The aim of this series is to determine at which pressure the volume per atom of BAs (zinc blende) reaches 13.13 Å³, within 0.05 Å³. Calculations with PBEsol in Quantum ESPRESSO are used to answer this. The available settings are limited to 0, 3, 6, 9 and 12 GPa, and calculations at intermediate values are not possible.

The initial run was made at 0 GPa and produced 13.66 Å³.

The value obtained so far is too high. Since pressure lowers the volume per atom, the next run was made at 6 GPa, which gives 13.13 Å³.

The result is within the tolerance, so no further runs are required.